**Which of the crystals of four elements has the longitudinal speed of sound we want**

The task is to find, among 12 crystals of four elements, one with a longitudinal speed of sound of 4.65 km/s, give or take 0.10 km/s. Candidates are calculated one by one with MACE-MPA-0 in MACE 0.3.16. What we do know beforehand is the mean atomic mass of every candidate, as follows.

```
candidate,mean atomic mass (u)
HfNb2MnP2 (Pmn2_1),80.2
Ti3Co3SiGe2 (P-6),54.9
Co3Pd3Si2Ge (Pm),69.4
Ta4NbVN6 (P3),79.3
HfTiWC (P-6m2),105.6
PdPtSiGe (Pm),100.6
Sc2TaNbO8 (Cmmm),41.0
ZrHfV2N4 (P4/mmm),53.5
GaIn2Bi2P (I-4m2),124.7
HfTaNbC3 (I4mm),81.4
MnFeNi3Pd3 (P2/m),75.8
ScTaZnRe (F-43m),119.4
```

Previous results for crystals of four elements suggest a useful rule: where the mean atomic mass is higher, the longitudinal speed of sound is mostly lower. The search makes use of this.

First up is Ti3Co3SiGe2: its longitudinal speed of sound comes out at 6.41 km/s. The last result is too high. Going to a higher mean atomic mass means HfTaNbC3, with 81.4 u, and its result is 7.24 km/s. HfTaNbC3 goes the wrong way, which shows that the mean atomic mass alone does not decide the outcome. The search continues. Since the value is above the target, a crystal with a higher mean atomic mass comes next. GaIn2Bi2P, whose mean atomic mass is 124.7 u, yields 3.17 km/s. From the last two results, the linear estimate is a mean atomic mass of about 109.0 u. HfTiWC comes nearest among those not yet tried, with 105.6 u, and gives 4.70 km/s. This is the crystal being sought, so the search ends here.